A series of WC calculations with FLEUR MaX-R8.1 was used to identify the strain along [0001] under uniaxial stress at which the minimum direct gap of InAlN2 (P3m1) comes to 0.878 eV, within 0.008 eV. These calculations were performed on structures relaxed earlier with PBEsol. Calculations are available only at the following settings: 0, +0.5, +1 and +1.5 %.

We began at +1.5 %, which yields 0.811 eV.

The first run used the extreme setting and returned a value that was too low. This left settings on a single side of it, of which +1 % was tried next. The result was 0.854 eV.

A straight line through the last two runs reaches the target at about +0.72 %. The nearest available setting, +0.5 %, gives 0.896 eV.

The search ends without a setting that meets the tolerance. The target of 0.878 eV falls between the results obtained at +0.5 % and +1 %, which are adjacent among the available settings. The nearest value, 0.896 eV, belongs to +0.5 %. A straight line between the two results would reach the target at about +0.71 %.